The formation energy of crystals that contain aluminium: a targeted search

This page records a search among 8 crystals that contain aluminium for a formation energy of -0.337 eV/atom (tolerance 0.020 eV/atom). Each candidate was calculated individually with PBEsol as implemented in Quantum ESPRESSO. For each candidate, the mean nearest-neighbour distance has already been calculated. These values are collected below.

<table>
<tr><th>candidate</th><th>structure</th><th>mean nearest-neighbour distance (Å)</th></tr>
<tr><td>Nb2AlC</td><td>R3m</td><td>2.3385</td></tr>
<tr><td>AlGaIn2Sb4</td><td>Cm</td><td>2.6943</td></tr>
<tr><td>AlGa4As4P</td><td>I-4m2</td><td>2.4263</td></tr>
<tr><td>Sc3Al2BN6</td><td>Cm</td><td>1.8333</td></tr>
<tr><td>Al2Cu</td><td>I4_1/amd</td><td>2.5725</td></tr>
<tr><td>AlCu2Ru</td><td>F-43m</td><td>2.5261</td></tr>
<tr><td>AlIn3AsP3</td><td>P3m1</td><td>2.4881</td></tr>
<tr><td>Al2In2AsP3</td><td>P3m1</td><td>2.4478</td></tr>
</table>

For crystals that contain aluminium, earlier results indicate that the formation energy is mostly higher where the mean nearest-neighbour distance is larger. The choice of candidates follows this tendency. Starting with Nb2AlC, the result is -0.585 eV/atom. As the result falls short of the target, the search moves to a larger mean nearest-neighbour distance. The next candidate, AlIn3AsP3 (2.4881 Å), yields -0.261 eV/atom. Linear estimate from the last two points: target at a mean nearest-neighbour distance of about 2.4530 Å. Closest remaining candidate: Al2In2AsP3, at 2.4478 Å. Result: -0.337 eV/atom. This crystal meets the target within the tolerance and is the one sought.